## Matching a target ionisation energy within a set of films with (100) faces that contain oxygen

A search is made among 15 films with (100) faces that contain oxygen for an ionisation energy of 7.8 eV, within 0.2 eV. One candidate at a time is calculated, with r2SCAN in GPAW 26.7.0. Values of band gap from earlier calculations are given for each candidate in the table below.

```
candidate       crystal structure    film  band gap (eV)
GeO2(100)                  rutile  11.1 Å            2.7
HfO2(100)                P4_2/nmc   5.3 Å            3.0
HfNbO4(100)               P-42_1m   9.6 Å            0.6
Na3BiO4(100)                I-42m   7.9 Å            1.1
BiPO4(100)                   Cmcm  10.5 Å            3.7
YOF(100)                   P4/nmm   9.5 Å            4.2
InHO2(100)                 Pmn2_1  10.0 Å            2.2
Mg4ZnO5(100)                 C2/m   8.6 Å            0.5
SnSiO4(100)               P-42_1m   9.1 Å            2.7
Sr2TiSnO6(100)             P4/mbm  11.3 Å            3.0
SiO2(100)                P4_12_12   5.0 Å            6.7
ZnSn2O3(100)                 C2/m   8.9 Å            2.2
ScTaO4(100)                 I-4m2   5.9 Å            2.7
CsAuO(100)                   Cmcm   5.8 Å            1.9
ZrHfTi2O8(100)               Imm2  10.1 Å            2.1
```

Earlier results for films with (100) faces that contain oxygen show that those with a larger band gap mostly have a higher ionisation energy. This was used to guide the choice.

A first calculation, for Na3BiO4(100), gives 6.1 eV. Below target, so the next candidate has a larger band gap: SnSiO4(100) at 2.7 eV, giving 7.7 eV. This crystal matches the target, so the search is stopped. Total: two runs.